## Screening films with (11-20) faces by minimum direct gap

This entry searches 11 films with (11-20) faces for one with a minimum direct gap of 0.335 eV, allowing 0.070 eV. I calculate candidates in turn with PBE, using VASP. The mean nearest-neighbour distance of each candidate is known from earlier calculations and is listed below.

| candidate | crystal structure | film | mean nearest-neighbour distance (Å) |
|---|---|---|---|
| Cd2TeS(11-20) | – | 8 Å, Te at the surface | 2.6069 |
| GaInTe2(11-20) | R-3m | 8.6 Å | 2.8998 |
| Be2Cd2TeS3(11-20) | P3m1 | 9.8 Å | 2.2868 |
| CdMoSnO6(11-20) | P312 | 8.0 Å | 1.9269 |
| AlIn4As5(11-20) | R3m | 8.6 Å | 2.6007 |
| LaYO3(11-20) | P3m1 | 5.7 Å | 2.1985 |
| GaP(11-20) | wurtzite | 5.8 Å | 2.3515 |
| Al2GaSbAs2(11-20) | P3m1 | 4.2 Å | 2.4672 |
| LuF3(11-20) | P-3m1 | 7.7 Å | 2.1290 |
| In2SbAs(11-20) | P3m1 | 6.8 Å | 2.7150 |
| ScZnInO4(11-20) | R3m | 3.4 Å | 1.9824 |

The choice is guided by earlier results for films with (11-20) faces. In these, crystals with a larger mean nearest-neighbour distance mostly have a smaller minimum direct gap.

Starting with AlIn4As5(11-20), the minimum direct gap is 0.945 eV. The result is above the target. I turn to a crystal with a larger mean nearest-neighbour distance, In2SbAs(11-20) (2.7150 Å), which gives 1.045 eV. In2SbAs(11-20) does not follow the rule of thumb: its result moved away from the target. So mean nearest-neighbour distance is not the whole story. The search goes on. Since the value is too high, a larger mean nearest-neighbour distance is needed. GaInTe2(11-20) has 2.8998 Å and gives 0.382 eV. The search is complete after three runs, since this crystal is the one that was looked for.